### Selection of a crystal from crystals that contain tellurium by its density

Target: a density of 7.417 g/cm³, within 0.100 g/cm³. Candidates: 13 crystals that contain tellurium. Each is calculated in turn with WC in SIESTA.

The candidates and their known mean atomic masses are as follows.

<table>
<tr><th>candidate</th><th>mean atomic mass (u)</th></tr>
<tr><td>Pb4TeSe2S (Pmm2)</td><td>143.30</td></tr>
<tr><td>Zn2HgTe2Se (P3m1)</td><td>110.92</td></tr>
<tr><td>ZnBeTeSe (P3m1)</td><td>70.24</td></tr>
<tr><td>Cd3TeSe2 (P-3m1)</td><td>103.80</td></tr>
<tr><td>RuTeSe (P2_13)</td><td>102.55</td></tr>
<tr><td>MgTe (zinc blende)</td><td>75.95</td></tr>
<tr><td>HgTe (rock salt)</td><td>164.09</td></tr>
<tr><td>InTe (rock salt)</td><td>121.21</td></tr>
<tr><td>BiSbTe3 (C2)</td><td>142.71</td></tr>
<tr><td>HgTe (P6_3/mmc)</td><td>164.09</td></tr>
<tr><td>GaCd2CuTe4 (Cm)</td><td>108.56</td></tr>
<tr><td>Cd4TeSe3 (Cm)</td><td>101.77</td></tr>
<tr><td>Hg3Te2Se (C222)</td><td>155.99</td></tr>
</table>

The choice of candidates relies on earlier results for crystals that contain tellurium. There, the density mostly rises with the mean atomic mass. Those with a higher mean atomic mass mostly have a higher density.

The search starts with HgTe (P6_3/mmc). The calculated density is 8.158 g/cm³. The value lies above the target. So the next candidate should have a lower mean atomic mass. Hg3Te2Se is chosen, at 155.99 u. Its result is 7.710 g/cm³. A linear estimate from the last two results gives a mean atomic mass of about 150.69 u. The closest remaining candidate is Pb4TeSe2S, with 143.30 u. Its result is 8.039 g/cm³. The step to Pb4TeSe2S went the wrong way. The mean atomic mass is therefore not the only factor. Since the value is too high, InTe follows. Its mean atomic mass of 121.21 u is lower. The calculation gives 6.773 g/cm³. The last two results define a straight line. It reaches the target near a mean atomic mass of 132.45 u. BiSbTe3 is the nearest candidate left, at 142.71 u. It gives 7.410 g/cm³. Its value meets the target of 7.417 g/cm³ within the tolerance. The search stops with this crystal.